# Finding the biaxial strain in the (0001) plane that gives BAs (P6_3/mmc) a target mean nearest-neighbour distance

Target: a mean nearest-neighbour distance of 1.94 Å for BAs (P6_3/mmc), to within 0.01 Å, by varying the biaxial strain in the (0001) plane. Calculations were done with LDA in GPAW 26.7.0. Calculations can only be run at the following settings: -3, -1.5, 0, +1.5 and +3 %.

The run at -3 % comes out at 1.87 Å. The value so far is too low. Since stretching a crystal usually moves its atoms apart, the next run uses -1.5 %, which gives 1.90 Å. The last two points, joined by a straight line, meet the target at about +0.5 %. We used 0 %, the nearest setting, which gives 1.93 Å. That meets the tolerance, and the search finishes after three runs.